Calculations with PET-OMat-S in UPET are used to find at which pressure the mean nearest-neighbour distance of GaInSbAs (Pmm2) equals 2.55 Å, within 0.01 Å. Calculations are available only at 0, 1.5, 3, 4.5 and 6 GPa.

A first run at 0 GPa yields 2.63 Å. So far the value is too high. It is known that pressure usually brings the atoms closer together, and this points to 3 GPa as the next setting. The calculation there gives 2.58 Å.

A linear estimate from the two latest runs gives about 4.8 GPa. Running at 4.5 GPa, the closest available setting, yields 2.55 Å. This meets the target of 2.55 Å within the tolerance, which ends the search.